## The in-plane stress of TiCrCN (R3m) as a function of the biaxial strain in the (0001) plane

To find the biaxial strain in the (0001) plane that brings the in-plane stress of TiCrCN (R3m) to −8.34 GPa within 0.90 GPa, a series of PBEsol calculations was run in VASP 6.6.1. Calculations are, however, available only at -2, -1, +1 and +2 %, so the answer must be drawn from these settings alone.

The first run, at −1 %, gives −3.70 GPa. −2 % is the setting taken next. The reasoning is straightforward: the value is at present too high, and more stretching needs more tensile stress. At −2 % the calculation gives −8.87 GPa.

This agrees with the target of −8.34 GPa to within the tolerance, and the search ends after two runs. By interpolation, the setting that gives precisely −8.34 GPa is about −1.90 %.